## Locating the biaxial strain in the (110) plane at which SrF2 (fluorite) attains a required band gap

This section describes a search for the biaxial strain in the (110) plane at which the calculated band gap of SrF2 (fluorite) equals 7.051 eV within 0.009 eV. All runs used vdW-DF-cx as implemented in SIESTA 5.4.2. Runs are available at -1.5, -0.75, 0, +0.75 and +1.5 % and at no other settings.

The initial setting of 0 % results in 7.027 eV. The value is too low. A further run at -0.75 % was needed to determine the direction of the trend, and gives 7.055 eV. With the target of 7.051 eV now matched within the tolerance, the search ends after two runs. An interpolation of the results places the exact target of 7.051 eV at about -0.643 %.